Searching crystals of space group F-43m for a chosen bulk modulus

The task is to find, among 8 crystals of space group F-43m, one with a bulk modulus of 36.23 GPa, give or take 3.00 GPa. Each candidate is calculated in turn with PET-MAD-S 1.6 in UPET.

Each candidate's formation energy is already known from past calculations. The table gathers them in one place.

```json
[
  {"candidate": "CsNaGeCl6", "formation energy (eV/atom)": -1.487},
  {"candidate": "CsNaGeF6", "formation energy (eV/atom)": -2.940},
  {"candidate": "AlCu2Ag", "formation energy (eV/atom)": -0.054},
  {"candidate": "CsNaGeBr6", "formation energy (eV/atom)": -1.214},
  {"candidate": "LiTlGeF6", "formation energy (eV/atom)": -2.669},
  {"candidate": "LiMgAgSn", "formation energy (eV/atom)": -0.266},
  {"candidate": "CsRbInAgF6", "formation energy (eV/atom)": -2.643},
  {"candidate": "YMgScOs", "formation energy (eV/atom)": -0.243}
]
```

The choice of candidates draws on a trend seen in crystals of space group F-43m. There, a higher formation energy mostly goes with a higher bulk modulus.

The first calculation is for CsNaGeF6. It yields 29.34 GPa.

The result falls short. We turn to a crystal with a higher formation energy: LiTlGeF6, at -2.669 eV/atom. Its result is 35.75 GPa.

It lies within the tolerance, so this is the crystal that was sought. The search took two runs.